Which of 16 crystals that contain nitrogen had a mean nearest-neighbour distance of 2.1029 Å, within 0.0300 Å? The mean nearest-neighbour distance was calculated for one candidate at a time with LDA in CP2K.

The mean atomic mass was already known for every candidate, as the table below lists.

| candidate | mean atomic mass (u) |
|---|---|
| Al2NCl (Pmn2_1) | 25.86 |
| InAlN2 (P-4m2) | 42.45 |
| Sc2AlN3 (Immm) | 26.49 |
| Zr5C2N3 (R-3m) | 52.22 |
| SnH4N2F2 (C2/m) | 20.97 |
| GaIn3N4 (Pm) | 58.78 |
| AlGaAsN (Pmm2) | 46.41 |
| AlGa5N6 (P3m1) | 38.30 |
| Ti2VMoN2 (Imm2) | 45.11 |
| ScGaN2 (P-4m2) | 35.67 |
| AlGaInN3 (P2_1) | 42.26 |
| MgScGaSnN4 (Pm) | 39.22 |
| Ga4SbN3 (P3m1) | 55.33 |
| AlIn2As2N (Imm2) | 70.08 |
| YSc2In2N5 (R3m) | 47.85 |
| AlB3N4 (P-6m2) | 14.43 |

This rule held for crystals that contain nitrogen in earlier results: those with a higher mean atomic mass mostly had a larger mean nearest-neighbour distance. It shaped the order of the search. The search began with YSc2In2N5, which gave 2.2701 Å. Since the value was above the target, AlGa5N6 was tried next, with a lower mean atomic mass of 38.30 u. The result was 1.9202 Å. According to a linear estimate, the target corresponded to a mean atomic mass of about 43.29 u. The best match left was InAlN2, at 42.45 u, giving 1.9611 Å. The value was too low, pointing to a higher mean atomic mass. The next candidate, AlGaAsN with 46.41 u, gave 2.0791 Å. The match was close enough to 2.1029 Å, and the search among the crystals ended with this one.